**Which strain along [001] under uniaxial stress gives the density we want for ZrHfO4 (P-4m2)**

We want the strain along [001] under uniaxial stress at which ZrHfO4 (P-4m2) has a density of 8.36 g/cm³, to within 0.01 g/cm³. To find it we run PBEsol in Quantum ESPRESSO at several settings. Runs are possible only at 0, +0.8, +1.6 and +2.4 %.

We start at 0 % and get 8.40 g/cm³. Our last value was too high, and since stretching a crystal usually lowers its density, we know where to look next. The run at +0.8 % gives 8.35 g/cm³.

That meets the target of 8.36 g/cm³ within the tolerance, so no further runs are needed. The setting that would give exactly 8.36 g/cm³ lies, by interpolation, near +0.640 %.